### Locating a crystal with a set minimum direct gap among crystals of space group P2 that contain oxygen

The minimum direct gap of 12 crystals of space group P2 that contain oxygen is calculated one candidate at a time, with PBE in Quantum ESPRESSO 7.5, until one reaches 2.93 eV within 0.07 eV. All calculations used structures relaxed earlier with PBEsol.

The candidates and their known mean atomic mass are as follows.

```
candidate  mean atomic mass (u)
LuScTa2O8                 59.15
LuYTa2O8                  62.81
HfSiSnO6                  46.81
LaLuTa2O8                 66.98
Li6NbAsO8                 21.09
LaYTaNbO8                 52.47
Li6SbAsO8                 22.89
SiGeSnO6                  35.05
Li6BiAsO8                 28.35
HfSiO4                    45.10
SnSiO4                    35.13
YScTa2O8                  51.98
```

Among crystals of space group P2 that contain oxygen, those with a higher mean atomic mass have mostly had a larger minimum direct gap in earlier results, and the search uses this.

First candidate: HfSiSnO6. Its minimum direct gap comes out as 3.55 eV. The value lies above the target, so SiGeSnO6 is chosen for its lower mean atomic mass, 35.05 u. It yields 2.98 eV. The result is within the tolerance. This crystal is the one sought, found after two runs.